### Adjusting the pressure to obtain a chosen lattice parameter b for Al3B5N8 (Imm2)

To find out at which pressure the lattice parameter b of Al3B5N8 (Imm2) equals 24.4728 Å to within 0.2000 Å, a series of rev-vdW-DF2 calculations was run in VASP. Only the settings 0, 1.5, 3 and 4.5 GPa were available for the runs.

I started with a run at 1.5 GPa, which gives 23.9453 Å.

Physics gives a clear hint here: pressure usually shortens the lattice parameters. With the value too low, the next setting to try was 0 GPa, and it produced 24.8069 Å. Neither 0 GPa nor 1.5 GPa meets the tolerance, although the target of 24.4728 Å lies between their results and the two settings are neighbours. The closest result is 24.8069 Å, from 0 GPa. Drawing a straight line between both results gives about 0.6 GPa for the target.